# Searching crystals of space group P2 for a target effective electron mass

Among 12 crystals of space group P2, we look for one with an effective electron mass of 2.442 mₑ within 0.080 mₑ, calculating the effective electron mass with PBEsol in GPAW for one candidate at a time. For each candidate, the band gap is already known from earlier calculations:

| candidate | band gap (eV) |
|---|---|
| Hf2TiSi3O12 | 4.360 |
| ZrSiGePbO8 | 1.646 |
| SiGeCO6 | 4.161 |
| HfSiGePbO8 | 1.586 |
| TiSiCO6 | 3.626 |
| TaNbIn2O8 | 3.353 |
| HfTi2SnO8 | 3.130 |
| Zr3HfO8 | 4.331 |
| Zn6AsP2Br3 | 0.409 |
| MgHfTa2O8 | 3.896 |
| NbVIn2O8 | 2.093 |
| Zn2PBr | 0.391 |

Earlier results for crystals of space group P2 show that those with a larger band gap mostly have a larger effective electron mass. This guides the choice of candidates.

1. For the first candidate, TiSiCO6, the calculation yields 2.355 mₑ.
2. We continue with MgHfTa2O8, whose band gap is larger at 3.896 eV, because the last result is too low. This yields 1.209 mₑ.
3. With MgHfTa2O8, the search moves away from the target instead of toward it, so the band gap is not the only factor. To bring the result up, we take a crystal with a larger band gap, namely Hf2TiSi3O12 at 4.360 eV. Its result is 2.400 mₑ.

This crystal meets the target of 2.442 mₑ, and the search stops.